The task is to find, among 12 crystals of four elements, a crystal with a formation energy of −2.5352 eV/atom give or take 0.0800 eV/atom. We work through the candidates one by one, using PBEsol in the unnamed code.

The following table gives the known mean atomic mass for every candidate.

| candidate | structure | mean atomic mass (u) |
|---|---|---|
| Y3Al3In2N8 | Cm | 43 |
| Ba2InPO6 | P4/mmm | 52 |
| Al3NiPtRu | P4mm | 73 |
| ScZn2Te3H | P-6m2 | 80 |
| KLiNb2O6 | R3m | 33 |
| Zr2NbCN2 | P-3m1 | 53 |
| GaIn3As3P | Amm2 | 84 |
| YSc2InN4 | I4/mmm | 44 |
| Nb2VWO8 | Cmm2 | 46 |
| Ca6SnBiN2 | Fm-3m | 60 |
| Sr2MnTeO6 | I4/m | 45 |
| Cs2LiLaBr6 | Fm-3m | 89 |

For crystals of four elements, earlier results point to a simple trend: the mean atomic mass and the formation energy tend to rise together, so a higher mean atomic mass mostly means a higher formation energy. That trend guides our choice. Our first calculation is for Sr2MnTeO6, with a result of −2.0816 eV/atom. That is too high, so next we take a crystal with a lower mean atomic mass: KLiNb2O6, whose mean atomic mass is 33 u. It gives −2.5636 eV/atom. This is the crystal that meets the target, found after two runs.